## Finding a crystal with a wanted degree of spin polarisation near the Fermi level among crystals that contain lanthanum

Target: a degree of spin polarisation near the Fermi level of 68.26 %, within 3.00 %, among 12 crystals that contain lanthanum. Candidates are computed one by one using PBE in FLEUR. All crystal structures had been relaxed with PBEsol before these calculations. The mean atomic mass is already known for all candidates:

```json
[
  {"candidate": "La2AlRuO6", "structure": "Fm-3m", "mean atomic mass (u)": 50},
  {"candidate": "LaMnAu2", "structure": "P4/mmm", "mean atomic mass (u)": 147},
  {"candidate": "LaGdAu4", "structure": "F-43m", "mean atomic mass (u)": 181},
  {"candidate": "La2TiFeO6", "structure": "Fm-3m", "mean atomic mass (u)": 48},
  {"candidate": "LaSm", "structure": "CsCl type", "mean atomic mass (u)": 145},
  {"candidate": "LaFeO3", "structure": "cubic perovskite", "mean atomic mass (u)": 49},
  {"candidate": "LaCeH4", "structure": "R-3m", "mean atomic mass (u)": 47},
  {"candidate": "LaCeH6", "structure": "R-3m", "mean atomic mass (u)": 36},
  {"candidate": "La2CrNiO6", "structure": "R-3", "mean atomic mass (u)": 48},
  {"candidate": "LaFeO3", "structure": "R-3c", "mean atomic mass (u)": 49},
  {"candidate": "CaLa2CrO6", "structure": "R-3", "mean atomic mass (u)": 47},
  {"candidate": "LaMnZn2", "structure": "P4/mmm", "mean atomic mass (u)": 81}
]
```

For crystals that contain lanthanum, earlier results mostly pair a higher mean atomic mass with a lower degree of spin polarisation near the Fermi level, and this guides the search.

First up is LaCeH6: 99.13 %. Above the target, hence LaMnZn2 next, whose mean atomic mass of 81 u is higher. Result: 9.15 %. From a straight line through the last two points, the mean atomic mass should be near 51 u. We choose La2AlRuO6, with 50 u, and obtain 35.47 %. Below the target, hence LaCeH4 next, whose mean atomic mass of 47 u is lower. Result: 69.15 %. This lies close enough to the target of 68.26 %, which makes this crystal the answer.